We want the in-plane stress of SiO2 (rutile) to come to 4.354 GPa, within 0.600 GPa, by changing the biaxial strain in the (100) plane. Calculations with r2SCAN in the unnamed code show when it does. Only the settings -1, -0.5, +0.5 and +1 % are available for runs.

At -0.5 %, the first result is -3.157 GPa. The current value is too low. Since more stretching needs more tensile stress, we choose +0.5 %, and the result is 3.139 GPa. The step helped but was too short. Continuing to +1 % gives 6.247 GPa. Here the search ends without a match. The results for +0.5 % and +1 % bracket 4.354 GPa, but neither is close enough. The best available is +0.5 %, giving 3.139 GPa. Straight-line interpolation puts the target at about +0.70 %.